### Finding the biaxial strain in the (100) plane that gives HfSeS (P2/m) a wanted band gap

The question here concerns HfSeS (P2/m): what biaxial strain in the (100) plane brings its band gap to 0.44 eV, give or take 0.01 eV? Calculations with PBE+D3(BJ), carried out in VASP, provide the answer. In answering it, we can draw only on calculations at 0, +0.75, +1.5 and +2.25 %, the settings at which runs are possible.

The first run, at 0 %, gives 0.39 eV.

With the first setting at the end of the range giving a value that is too low, there is only one direction left in which to look. The search therefore continues with +0.75 %, which yields 0.44 eV.

Since this is within the tolerance, no further runs are needed, and the search ends after two runs.